At which strain along [100] under uniaxial stress does the mean nearest-neighbour distance of ScBN2 (C2/m) reach 1.6495 Å, within 0.0010 Å? PBEsol calculations in VASP are used to find out. Runs are available only at -2, -1, 0, +1 and +2 %.

The search starts at -1 %, where the value is 1.6432 Å. The last result is too low. Given that stretching a crystal usually moves its atoms apart, the search continues with +1 %. The result there is 1.6548 Å. The last two results, joined by a straight line, point to about +0.1 %. We run the nearest available setting, 0 %, and obtain 1.6490 Å. The result matches the target of 1.6495 Å within the tolerance, so the search stops after three runs.